Question: at which strain along [111] under uniaxial stress does the density of WMo (CsCl type) reach 15.065 g/cm³, within 0.010 g/cm³? Calculations with r2SCAN in VASP answer it. Only the following settings are available: -4.5, -3, -1.5 and 0 %.

The first run is at 0 %. It gives 14.791 g/cm³. Because stretching a crystal usually lowers its density and the current value is too low, the next setting to try is -3 %. This yields 14.970 g/cm³.

A straight line through the last two runs reaches the target at about -4.6 %. The nearest available setting is -4.5 %. It gives 15.060 g/cm³. The target was 15.065 g/cm³. This result is within the tolerance, so the search ends.